## Crystals of two elements and the search for a wanted refractive index

This section searches 14 crystals of two elements for a refractive index of 1.456, with a tolerance of 0.040. We compute the refractive index of one candidate after another with LDA in Quantum ESPRESSO. The geometries rest on r2SCAN, with which we relax each crystal before the calculations reported here. Earlier calculations give the band gap of each candidate, as the following table lists.

```
candidate          band gap (eV)
TiO2 (I4_1/amd)            2.045
AlP (zinc blende)          1.463
Nb2O5 (C2/m)               2.556
LiCl (rock salt)           6.112
BaO2 (I4/mmm)              2.045
ZnO2 (Pa-3)                2.194
Y2O3 (P-3m1)               4.069
Ge3N4 (I-43d)              1.934
LiO (P6_3/mmc)             2.111
MgO (wurtzite)             3.470
SiC (zinc blende)          1.317
Mg2C3 (Pnnm)               1.590
AlN (zinc blende)          3.219
LiF (rock salt)            9.068
```

The choice of the next candidate follows a trend seen in earlier results for crystals of two elements: a larger band gap mostly comes with a lower refractive index. We take LiCl first and obtain a refractive index of 1.750. Since the result exceeds the target, the next candidate has a larger band gap. We take LiF (9.068 eV) and find 1.447. The crystal therefore satisfies the condition, and the search stops here.